# Which crystal to pick among crystals of space group P4/mmm that contain tin for a target bulk modulus

We looked for a crystal among 14 crystals of space group P4/mmm that contain tin whose bulk modulus is 60.30 GPa, within 2.00 GPa, calculating one candidate at a time using PET-MAD-S 1.6 in UPET.

Previous calculations already provide the formation energy for all candidates. They are collected in the table.

```
candidate,formation energy (eV/atom)
Ca2SnPCl3,-1.76
GeSnS2,-0.26
InAuSn2,0.12
MgSnTeSe,-0.70
Cs4WSnCl12,-1.71
Cs2SnPbI6,-1.26
LaPd2Sn,-0.70
CdSnPb2S4,-0.60
Rb2SnPbI6,-1.19
CsSnICl2,-1.49
HgSnPb2Te4,-0.33
Cs2GeSnBr6,-1.41
Cs2GeSnI6,-1.13
Cs2GeSnCl6,-1.58
```

Among crystals of space group P4/mmm that contain tin, a higher formation energy has mostly gone with a higher bulk modulus in earlier results, and the search uses this. Starting with MgSnTeSe, the calculated bulk modulus is 48.74 GPa. The result lies below the target. We therefore moved to a higher formation energy and tried HgSnPb2Te4 (−0.33 eV/atom), which gives 38.51 GPa. With HgSnPb2Te4 the value went the wrong way, contrary to the rule of thumb. Clearly the formation energy does not decide everything, and the search goes on. Since the value is too low, the next candidate should have a higher formation energy. That is InAuSn2, at 0.12 eV/atom, and it yields 61.48 GPa. So this is the crystal we were after, and no further candidates need checking.